This search uses PET-MAD-S 1.6 in UPET 0.3.1 to find the biaxial strain in the (001) plane at which ZrGeO4 (I4_1/a) reaches a strain normal to the plane of 1.289 % within 0.100 %. Runs were not possible at arbitrary settings. We could use -1.5, -0.75, +0.75 and +1.5 % and no others.

Our first calculation is at +0.75 %. The result is -0.621 %.

The result so far is too low. Since a crystal that is stretched in a plane usually gets thinner across it, the next setting should lie on the side that corrects this, so we ran -1.5 %, which gave 1.300 %.

That is close enough to the target of 1.289 %, and no further runs were needed. In total the search took two runs.

Interpolated between the runs we have, a value of exactly 1.289 % lies at about -1.487 %.